For MgNi4Ge (P-6m2), the lattice parameter a is to be brought to 3.975 Å, within 0.005 Å, by choice of pressure. Each run is a calculation with PBEsol in VASP 6.6.1. Only the following settings are available for calculation: 0, 5, 10 and 15 GPa.

The first run, at 15 GPa, gives 3.948 Å. The value so far is too low. Since pressure usually shortens the lattice parameters, the next run uses 5 GPa. It gives 4.009 Å.

A line through the last two points meets the target at about 10.6 GPa. The run at 10 GPa, the nearest setting, yields 3.977 Å. This meets the target 3.975 Å within the tolerance. The search ends, having taken three runs.